For LiV4BiO12 (P-1), the pressure is changed until the mean nearest-neighbour distance is 1.7660 Å, within 0.0010 Å. All runs are done with r2SCAN in VASP 6.6.1. Only the values 0, 2.5, 5, 7.5 and 10 GPa can be sampled in the calculations.

The starting point is 0 GPa. It gives 1.7805 Å.

The last value was too high. It is known that pressure usually brings the atoms closer together. This points to 2.5 GPa as the next setting. The run gave 1.7754 Å.

A linear estimate from the last two runs puts the target near 7.1 GPa. The closest setting is 7.5 GPa. It gives 1.7656 Å.

This value is close enough to the target. The search is complete after three runs.

Below is the full list of runs, in the order in which they were made.

| pressure (GPa) | mean nearest-neighbour distance (Å) |
|---|---|
| 0 | 1.7805 |
| 2.5 | 1.7754 |
| 7.5 | 1.7656 |